In this example, the question is which of 10 crystals of space group I4/mmm has a mean nearest-neighbour distance of 2.651 Å, within 0.030 Å. We calculate the mean nearest-neighbour distance for one candidate at a time, using r2SCAN in VASP.

As a starting point, the known mean atomic mass of every candidate is listed in the table below.

```
candidate	mean atomic mass (u)
Li2PdI6	97.97
CaAu3	157.75
Ca2HfSe4	82.08
SrCu2As2	72.91
Li2SiN2	14.00
ZrPb2O4	81.37
TiGa5Cu2	65.45
BaCu2O2	59.28
Sr2ZrO4	47.21
Ba2CuWO6	61.80
```

Among crystals of space group I4/mmm, those with a higher mean atomic mass have mostly shown a larger mean nearest-neighbour distance in earlier results. That rule guides the choice here. First on the list is ZrPb2O4, which gives a mean nearest-neighbour distance of 2.165 Å. Because the result is too low, we choose Li2PdI6, whose mean atomic mass of 97.97 u is higher. Its result is 2.957 Å. Next, we draw a straight line through the last two results. It meets the target near a mean atomic mass of 91.56 u, so we take Ca2HfSe4, the closest remaining candidate at 82.08 u, and get 2.642 Å. That value is close enough to the target of 2.651 Å, and this crystal is the one the search was after. It took three runs.